Objective: find the share of Al replaced by Ga at which the elastic constant C44 of Al3InO6 (R3) reaches 111 GPa within 2 GPa. Each run is an r2SCAN calculation in the unnamed code. Runs are available only at the following settings: 0, 33.3, 66.7 and 100 %.

The initial calculation at 66.7 % yields 84 GPa. Since the value falls short of the target and a single point gives no slope, a run at 100 % follows. Result: 77 GPa. Reversing direction, the run at 33.3 % gives 104 GPa. The target has not yet been reached in the direction of the last step, so the setting is moved further, to 0 %. Result: 110 GPa. This meets the target within the tolerance, which concludes the search.

Runs, in chronological order:

\begin{tabular}{lr}
\hline
share replaced (\%) & C44 (GPa) \\
\hline
66.7 & 84 \\
100 & 77 \\
33.3 & 104 \\
0 & 110 \\
\hline
\end{tabular}